We want the biaxial strain in the (0001) plane that brings the band gap of SiGe (R-3m) to 0.188 eV, with a tolerance of 0.010 eV. To find it, we run calculations with PW91 in VASP at several settings. Keep in mind that results can be obtained for -0.75, 0, +0.75 and +1.5 % only, so those are the settings we can check.

We start at -0.75 %. The result is 0.390 eV. We began at one end of the range and got a value above the target. The search can only continue in one direction now. Trying 0 % gives 0.372 eV. The direction was right, so we continue further, to +0.75 %. The result is 0.293 eV. Drawing a straight line through the last two points, we expect the target near +1.75 %. We run the closest setting, +1.5 %, and get 0.192 eV. This is within the tolerance, so the search ends here.